The question is at which pressure the lattice parameter c of Al2AsP (R3m) reaches 18.871 Å, within 0.020 Å. We answer it with PET-OMAD-S calculations in UPET 0.3.1. The available runs are at 0, 1.5, 3 and 6 GPa only.

At 0 GPa the result is 19.304 Å. We are too high at the moment. We know that pressure usually shortens the lattice parameters. That points to 3 GPa, which gives 19.063 Å.

A straight line through the last two runs reaches the target at about 5.4 GPa. The nearest available setting is 6 GPa, and it gives 18.857 Å. That lands within the tolerance around the target 18.871 Å, and we stop.